This example searches among 11 crystals of space group Cmm2. The goal is a maximum zone-centre phonon frequency without LO shift of 744.4 cm⁻¹, within 20.0 cm⁻¹. Each run calculates one candidate with PET-OMat-S in UPET.

From earlier calculations, each candidate has a known mean nearest-neighbour distance. The table gives them.

```
candidate     mean nearest-neighbour distance (Å)
Cu8Te3SeS4                                   2.39
Ti2VMoO8                                     1.95
TiTaNbMo3                                    2.73
NbVIr2O8                                     1.98
HfTi2WO8                                     1.99
ZrSiGe2O8                                    1.87
Mg3Zn3Cd2Te8                                 2.75
Ta2MoO8                                      1.89
TiIrRu2O8                                    1.97
Ta2W3Mo                                      2.75
NbIrRu2O8                                    1.99
```

To choose, we look at earlier results for crystals of space group Cmm2. There, a lower maximum zone-centre phonon frequency without LO shift mostly goes with a larger mean nearest-neighbour distance.

We start with Ta2W3Mo. The result is 221.4 cm⁻¹.

This is too low. So we pick a crystal with a smaller mean nearest-neighbour distance: HfTi2WO8, with 1.99 Å. It gives 749.5 cm⁻¹.

The search ends here, since this crystal is the one we looked for.